To find the thickness of a film with (10-10) faces that gives Hf (hcp) a density of states near the Fermi level of 1.159 states/eV per atom (within 0.010 states/eV per atom), we ran a series of PBE calculations in GPAW. Before these calculations, all structures had been relaxed with PBEsol. For this question, the choice is limited to 5.5, 8.2, 11 and 13.7 Å, since those are the only settings at which runs are possible.

At 8.2 Å, the result is 1.270 states/eV per atom. That is too high, and a single run does not tell us which way to move. A second run at 11 Å gives 1.261 states/eV per atom.

The direction was right, but the step was too short. The next run, further on at 13.7 Å, gives 1.165 states/eV per atom. That result is close enough to the target, and the search ends.